We want to find the pressure at which Tl6SiGeF14 (Cmmm) has an effective hole mass of 1.127 mₑ, give or take 0.006 mₑ. To get there we run LAK calculations in VASP 6.6.1. One thing to keep in mind is that the structures were relaxed with r2SCAN before these calculations were done. The list of possible settings is short: 1.5, 3, 4.5 and 6 GPa. Nothing outside that list can be run.

At 4.5 GPa, our first calculation comes out at 1.089 mₑ.

That falls short of the target. Since one run can't show the direction, we also try 6 GPa, which gives 1.059 mₑ.

From the last two runs, a linear estimate says about 2.6 GPa. We go to 3 GPa, as close as we can get, and the result is 1.126 mₑ.

That is within the tolerance of the target, so the search ends here.